Among 10 point defects in crystals that contain arsenic, the task is to find one with a change in volume per atom of -1.713 %, within 0.090 %. Candidates were run with LDA in GPAW, one by one.

Previous calculations already provide the distance to the site's neighbours for all candidates. They are collected in the table.

```
candidate   crystal structure                      defect  mean distance to neighbours (Å)
AlIn5As6                 P3m1  Pb-doped, cell of 36 atoms                           2.7242
GaInAs2                 P-4m2  Si-doped, cell of 32 atoms                           2.4544
Ga5SbAs4                  R3m  Ge-doped, cell of 30 atoms                           2.4087
GaInSbAs                 P3m1  Ge-doped, cell of 36 atoms                           2.5211
NiAs2                    Pnnm                      25% Mn                           2.2981
Al2Ga2As3P                 Pm                    8.33% Si                           2.3894
Li4Zn4AsP3              P-43m  Ag-doped, cell of 24 atoms                           2.6823
AlAs                 wurtzite                    5.56% Pb                           2.7170
AlGaIn4As6               P3m1  Si-doped, cell of 36 atoms                           2.3913
In2AsP                   P3m1  Si-doped, cell of 36 atoms                           2.5182
```

The choice is guided by earlier results for point defects in crystals that contain arsenic. In these, crystals with a larger distance to the site's neighbours mostly also have a larger change in volume per atom. The first candidate is Ge-doped Ga5SbAs4, whose change in volume per atom comes out at -0.536 %. That is too high, so a crystal with a smaller distance to the site's neighbours comes next: NiAs2 with 25% Mn, with a distance to the site's neighbours of 2.2981 Å. It gives -1.692 %. This crystal is the one we were looking for, so the search stops here.